Suppose we want a crystal with a maximum gap near the Fermi level of 0.543 eV, give or take 0.100 eV, among 10 point defects in crystals that contain silicon. We calculate the maximum gap near the Fermi level of the candidates one by one with PBEsol, using the unnamed code.

Earlier calculations already give the change in volume per atom of each candidate, as listed in the following table.

```
candidate  crystal structure                      defect  change in volume (%)
SiN2                    Pa-3  Sn-doped, cell of 48 atoms                   2.9
Si9Ge                     Cm   P-doped, cell of 30 atoms                  −0.9
GaCuSiSe4                I-4  Zn-doped, cell of 35 atoms                  −0.2
ZnSi2SnO7                 C2  Ge-doped, cell of 33 atoms                   1.4
MgZnSi2N4                 Pc   O-doped, cell of 32 atoms                   1.3
MgGa2SiN4              I-42m  Cd-doped, cell of 40 atoms                   1.8
MgSiN2                Pna2_1  Mn-doped, cell of 32 atoms                   0.0
TiNiSi          half-Heusler  Pt-doped, cell of 24 atoms                   2.5
Si2GeSnO8                 C2  Fe-doped, cell of 48 atoms                   0.1
Si5GeN8                  I-4  Al-doped, cell of 56 atoms                   0.7
```

Our choice was guided by earlier results for point defects in crystals that contain silicon, which show that those with a larger change in volume per atom mostly also have a larger maximum gap near the Fermi level.

The first candidate is Sn-doped SiN2, and its maximum gap near the Fermi level comes out as 4.626 eV.

The result is above the target. Following the rule of thumb, we turn to a smaller change in volume per atom and try P-doped Si9Ge (−0.9 %), which gives 0.506 eV.

With this result the crystal meets the requirement, and the search stops.